## Which strain along [110] under uniaxial stress brings the volume per atom of PrMg (CsCl type) to a set value

We look for the strain along [110] under uniaxial stress that brings the volume per atom of PrMg (CsCl type) to 30.183 Å³, allowing a deviation of 0.020 Å³. The runs are SevenNet-0 calculations carried out in SevenNet. Here the available settings are -2, -1, 0, +1 and +2 %, and results exist for no others.

At 0 %, the first run gives a value of 30.003 Å³. The result up to now is too low. It is known that stretching a crystal usually gives it more volume, so the setting should be changed in that sense, and we therefore try +2 %, obtaining 30.194 Å³. That is close enough to the target, and the search is complete after two runs. Interpolating between the runs, we estimate that a value of exactly 30.183 Å³ would lie at about +1.88 %.